## Finding the biaxial strain in the (100) plane that gives Sr2ZrSnO6 (I4/m) a set minimum direct gap

Find, with PBEsol in VASP 6.6.1, the biaxial strain in the (100) plane that gives Sr2ZrSnO6 (I4/m) a minimum direct gap of 4.34 eV within 0.01 eV. The search is restricted to the settings -2.4, -1.6, -0.8 and 0 %.

First, at 0 %, the result is 4.09 eV.

With the extreme setting the value is too low, which leaves settings on one side only. −1.6 % comes next and gives 4.26 eV.

A linear estimate puts the target at about −2.35 %, so −2.4 % is next and gives 4.33 eV.

The target of 4.34 eV is met within the tolerance, and the search stops here.